### Screening of crystals of space group C2 that contain phosphorus by density

The aim was to find which of 11 crystals of space group C2 that contain phosphorus had a density of 4.560 g/cm³, within 0.050 g/cm³. The density was calculated with r2SCAN in VASP for one candidate at a time. The mean atomic mass of each candidate was already known and is listed in the following table.

| candidate | mean atomic mass (u) |
|---|---|
| Al5As2P3 | 37.77 |
| B5As2P3 | 29.68 |
| Ga5As2P3 | 59.14 |
| Zn2Sn2SbP3 | 72.86 |
| In5As2P3 | 81.69 |
| Ga2In3P5 | 63.88 |
| Al3Ga6InSb2P12 | 51.22 |
| Cd2Sn2AsP3 | 78.76 |
| Ta3Nb2VAs3P3 | 91.44 |
| Al8Ga2Sb5AsP4 | 58.15 |
| AlGa2In2P5 | 55.09 |

The choice of candidates was guided by earlier results for crystals of space group C2 that contain phosphorus, in which the density was mostly higher where the mean atomic mass was higher. The first candidate was Al3Ga6InSb2P12, whose density came out as 3.899 g/cm³. Being too low, the result led to the choice of Al8Ga2Sb5AsP4, a crystal with a higher mean atomic mass of 58.15 u, which yielded 3.878 g/cm³. The result for Al8Ga2Sb5AsP4 moved away from the target, contrary to the rule of thumb, which showed that the mean atomic mass was not the only factor. To raise the result, a candidate with a higher mean atomic mass was selected, namely Ga2In3P5 (63.88 u). It gave 4.539 g/cm³. With this result the search was complete, as the crystal met the target.